### Finding a crystal with the wanted mean nearest-neighbour distance among crystals that contain titanium

Among 11 crystals that contain titanium, we look for one with a mean nearest-neighbour distance of 2.462 Å, to within 0.030 Å. Each candidate is calculated in turn, with MACE-MPA-0 in MACE.

The mean atomic mass is already known for every candidate, as listed below.

```
candidate	mean atomic mass (u)
KTiS2 (R-3m)	38
Ti2AlMo (Heusler)	55
TiNiSi4 (Amm2)	36
Ti6SiGe2 (P-62m)	51
HfTi2CN2 (P-3m1)	52
TiNbPb2O6 (P4/mmm)	65
Ti2TaC3 (Immm)	52
Ca2TiSiO6 (P4/mmm)	25
TiNbVO6 (Cm)	32
CaLa2TiO6 (P2_1/c)	46
Ti2VCrC4 (C2/m)	31
```

For crystals that contain titanium, earlier results suggest a simple rule: a higher mean atomic mass mostly means a larger mean nearest-neighbour distance. We follow it here.

1. The first candidate is KTiS2, and its mean nearest-neighbour distance comes out as 2.660 Å.
2. Since the result is above the target, we pick Ti2VCrC4, with a lower mean atomic mass of 31 u. Result: 2.074 Å.
3. Going by a straight line through the last two points, a mean atomic mass of about 36 u should hit the target. The nearest candidate left is TiNiSi4 (36 u), giving 2.456 Å.

Close enough to 2.462 Å. This crystal is the one we were after.